Aim: to find which of 10 crystals of four elements has an effective electron mass of 0.7 mₑ, within 0.1 mₑ. The effective electron mass is calculated with r2SCAN in VASP, one candidate at a time. The crystal structures had been relaxed beforehand with PBE.

The band gap of each candidate is known from earlier calculations and is listed below.

```
candidate   structure  band gap (eV)
Al6Sb2As3P       P3m1          0.793
Ca4Zr4S7O5         P1          2.388
Al5SbAs3P3         Cm          0.589
HfGe2SnO8       I-4m2          2.690
LaBeSbO        P4/nmm          0.733
LuAlSi2O7        C2/m          5.266
LuScSi2O7          C2          5.234
YAl2InN4         P3m1          1.820
LaLuAl2O6         R32          5.503
GaInBN3          P3m1          1.041
```

Earlier results for crystals of four elements show that those with a larger band gap mostly have a larger effective electron mass. This guides the choice of candidates. First to be calculated is LuScSi2O7, with 2.2 mₑ. Since the value lies above the target, Al6Sb2As3P is chosen for its smaller band gap of 0.793 eV. Its result is 0.2 mₑ. Joining the two latest results by a straight line places the target near a band gap of 1.903 eV. YAl2InN4, with 1.820 eV, is the nearest remaining candidate and yields 0.2 mₑ. The result falls short of the target. The next candidate therefore has a larger band gap: HfGe2SnO8 (2.690 eV), which gives 0.3 mₑ. No crystal was found to meet the target of 0.7 mₑ. According to the rule governing the search and the values obtained so far, the required band gap lies between 2.690 eV and 5.234 eV, and none of the untried candidates lies within that span. Closest recorded value: 0.3 mₑ, for HfGe2SnO8.